For VSnSe2S2 (P3m1), we look for the biaxial strain in the (0001) plane that brings the in-plane stress to 1.76 GPa, within 0.20 GPa. Each setting is calculated with rev-vdW-DF2, using VASP. Possible runs are restricted to the settings -1.6, -0.8, +0.8 and +1.6 %.

The first run, at −1.6 %, gives −2.33 GPa.

The value so far is too low. Since more stretching needs more tensile stress, the next setting should lie on the side that corrects this, so the next run uses −0.8 %. It gives −1.12 GPa.

A straight line through the last two runs reaches the target at about +1.10 %. The nearest available setting is +0.8 %, which gives 0.96 GPa.

The linear estimate from the last two runs is about +1.42 %. The nearest setting that can be used is +1.6 %. It gives 1.78 GPa.

This is within the tolerance, so the search stops here.